Among films with (11-20) faces, a crystal with the wanted surface energy

We are looking among 11 films with (11-20) faces for one with a surface energy of 0.80 J/m², to within 0.08 J/m². Each candidate is calculated separately with PET-OMAD-S in UPET 0.3.1. The following table collects the mean nearest-neighbour distance of the candidates from earlier calculations.

```
candidate         crystal structure    film  mean nearest-neighbour distance (Å)
WN(11-20)                   WC type  10.0 Å                               2.1284
AlGa2As2P(11-20)               P3m1   5.9 Å                               2.3903
InCuAg2(11-20)                 P3m1   7.4 Å                               2.6264
AlN(11-20)                 wurtzite   7.8 Å                               1.8418
PdTe2(11-20)              CdI2 type  10.1 Å                               2.6272
MgZn2CdS4(11-20)                R3m   7.8 Å                               2.3165
CdSnSb2(11-20)                  R3m   7.1 Å                               2.7916
YAlInN3(11-20)                 P3m1   6.5 Å                               2.0467
BaAgBi(11-20)              P6_3/mmc   9.8 Å                               2.9953
AlB3N4(11-20)                  P3m1   4.1 Å                               1.5238
Ti4C3N(11-20)                  R-3m   4.5 Å                               2.0762
```

To pick candidates we lean on earlier results for films with (11-20) faces: those with a larger mean nearest-neighbour distance mostly have a lower surface energy. For AlB3N4(11-20), the first candidate, the surface energy is 1.59 J/m². Too high. The next candidate is AlN(11-20), with a larger mean nearest-neighbour distance of 1.8418 Å, and it gives 2.37 J/m². This goes against our rule of thumb: AlN(11-20) took us away from the target. So the mean nearest-neighbour distance is only a rough guide, and the search goes on. To bring the value down we choose a larger mean nearest-neighbour distance: AlGa2As2P(11-20) has 2.3903 Å and gives 0.78 J/m². This is within the tolerance, so the search ends with this crystal after three runs.